The task: find, among 15 crystals of space group P4/mmm, a crystal whose formation energy is −1.470 eV/atom, within 0.100 eV/atom. Each candidate gets its own MACE-MPA-0 calculation in MACE. From earlier calculations, each candidate has the following mean nearest-neighbour distance:

| candidate | mean nearest-neighbour distance (Å) |
|---|---|
| Pt2SeS | 2.61 |
| LaTi2AgO6 | 2.11 |
| SrCuO2 | 2.14 |
| Hf2CN | 2.27 |
| NiPt6Si | 2.74 |
| Al2Cu | 2.53 |
| FeNi6Pt | 2.51 |
| BaHf2SnO6 | 2.25 |
| Fe2CoNi8Pd | 2.50 |
| Fe6NiPt | 2.51 |
| NbVC2 | 2.17 |
| Mn6GaAuC2 | 2.11 |
| HfRu2PbO6 | 2.11 |
| BaCaMg2O4 | 2.20 |
| Ru2SnPb3O9 | 2.17 |

The choice follows a trend seen in earlier results for crystals of space group P4/mmm. Those with a larger mean nearest-neighbour distance mostly have a higher formation energy.

Our first choice, BaHf2SnO6, yields −3.055 eV/atom. Since the value lies below the target, we move to a larger mean nearest-neighbour distance and take Al2Cu, at 2.53 Å. It yields −0.021 eV/atom. That is too high, so we turn to a crystal with a smaller mean nearest-neighbour distance: Hf2CN, with 2.27 Å. It gives −1.509 eV/atom. The result lies within the tolerance of the target, which makes this the crystal we seek.